**Matching a wanted effective electron mass within a set of crystals that contain selenium**

We now ask which of 11 crystals that contain selenium has an effective electron mass of 0.13 mₑ, within 0.02 mₑ. The effective electron mass is calculated with PBE+D3(BJ) in the unnamed code, one candidate at a time.

The table below summarizes the minimum direct gap of each candidate, taken from earlier calculations.

```
candidate    structure  minimum direct gap (eV)
AlInSe2             Cm                      1.2
Sn2SeS3          P-3m1                      1.2
GaInSe2             Cm                      0.5
ZrHf3Se3S5          Cm                      0.5
In2SeS           P-6m2                      0.5
GaInSeS          P-6m2                      0.6
Ga2TeSe         P6_3mc                      0.4
Ga2In2TeSe3         Cm                      0.3
WMoTe2Se2        P-6m2                      0.5
Ga2SeS              Cm                      1.2
MoSe2         P6_3/mmc                      1.5
```

To choose among the candidates, we use a trend seen in earlier results for crystals that contain selenium: those with a larger minimum direct gap mostly show a larger effective electron mass.

For Sn2SeS3, the first crystal we calculate, the effective electron mass is 0.42 mₑ. The result is above the target. We therefore choose a candidate with a smaller minimum direct gap, namely GaInSe2 at 0.5 eV, and obtain 0.09 mₑ. A linear estimate gives a minimum direct gap of about 0.6 eV. Among the remaining candidates, GaInSeS comes closest at 0.6 eV. It gives 0.13 mₑ. With this, the target of 0.13 mₑ is met, and the search among the crystals ends.